### Finding a crystal with a wanted longitudinal speed of sound among crystals of two elements

Which of 10 crystals of two elements has a longitudinal speed of sound of 6.04 km/s, within 0.09 km/s? We calculate the longitudinal speed of sound for one candidate at a time with MACE-MPA-0 in MACE 0.3.16.

Each candidate's volume per atom, taken from earlier calculations:

\begin{tabular}{lrr}
\hline
candidate & structure & volume per atom (Å³) \\
\hline
NbZn2 & cubic Laves & 15.176 \\
Pd3Ir & Cu3Au type & 14.948 \\
NbPt3 & Cu3Au type & 15.980 \\
SrAl2 & cubic Laves & 23.589 \\
Na3P & ReO3 type & 40.995 \\
CdO & zinc blende & 17.077 \\
PtRu7 & P-6m2 & 14.068 \\
Ir6Ru & C2/m & 14.312 \\
GeB4 & R-3m & 9.569 \\
AuPt & P4/mmm & 16.749 \\
\hline
\end{tabular}

Earlier results on crystals of two elements show volume per atom and longitudinal speed of sound moving in opposite directions in most cases. So a larger volume per atom points to a lower longitudinal speed of sound.

The first candidate is AuPt. Its longitudinal speed of sound comes out as 3.42 km/s. The value is too low. Next comes GeB4, whose volume per atom is smaller, at 9.569 Å³. It gives 7.98 km/s. The last two results, joined by a straight line, point to a volume per atom of about 12.624 Å³. Nearest among the remaining crystals is PtRu7, with 14.068 Å³. Its result is 6.57 km/s. A linear estimate from the last two points gives a volume per atom of about 15.759 Å³. Of those left, NbPt3 comes nearest, with 15.980 Å³. It gives 4.34 km/s. A straight line through the last two results puts the target at a volume per atom of about 14.522 Å³. The closest remaining candidate is Ir6Ru, at 14.312 Å³. It gives 5.99 km/s. This is the crystal we looked for.